The question was what biaxial strain in the (11-20) plane brings the band gap of ZnCd2Se3 (P3m1) to 1.532 eV, give or take 0.003 eV. I searched for the answer with HSE06@PBE in GPAW. I should mention that the geometries were relaxed beforehand with PBEsol. Of all the settings, only -1.5, -0.75, 0, +0.75 and +1.5 % are open to me for runs.

The first calculation was at 0 %. It came out at 1.517 eV. The result fell short of the target. I needed a second point to find the direction, so I tried +1.5 %. That gave 1.366 eV. The last step went the wrong way, so I tried −1.5 % on the other side. It gave 1.534 eV. Close enough to the target, so I stopped here. Exactly 1.532 eV should be reached near −1.324 %, interpolating between the results.